Calculations with PBEsol, run in the unnamed plane-wave code, are used to find the thickness of a film with (11-20) faces that gives NbGe2 (P6_222) a mean nearest-neighbour distance of 2.6342 Å within 0.0050 Å. Runs can be carried out at the following settings only: 3.3, 5.8, 8.2 and 10.7 Å.

The search begins at 3.3 Å, with a result of 2.4936 Å. Since the first run was made at an extreme setting and returned a value that was too low, the search can continue in one direction only. The next run used 8.2 Å and gave 2.6210 Å. The last step went the right way but not far enough, so the next run is at 10.7 Å. It gives 2.6326 Å. This result, 2.6326 Å at 10.7 Å, meets the target of 2.6342 Å. The search ends after three runs.